Tuning the lattice parameter a of AlN (wurtzite) by share of Al replaced by In

Which share of Al replaced by In gives AlN (wurtzite) a lattice parameter a of 3.40 Å, within 0.02 Å? Runs with MACE-MPA-0+D3(BJ) in MACE 0.3.16 are used to find it. Runs are available only at 0, 16.7, 66.7, 83.3 and 100 %.

At 16.7 %, the first run gives 3.18 Å. The result is too low. To learn the direction, a second run is made at 83.3 %. It gives 3.48 Å.

A linear estimate from the last two runs puts the target near 66 %. The closest setting is 66.7 %, which gives 3.41 Å. This is within the tolerance of the target, so the search stops.